The question here is the pressure at which NiPtSiGe (Pm) attains a density of 10.42 g/cm³, within 0.04 g/cm³, and it is answered by calculations with PBE in Quantum ESPRESSO. Runs could be performed at 0, 5, 10 and 15 GPa and at no other settings.

The search begins at 0 GPa, which gives 10.11 g/cm³. The value so far was too low. Since pressure raises the density, the next run moved to 5 GPa, which gave 10.42 g/cm³. The result falls within the tolerance, which concluded the search.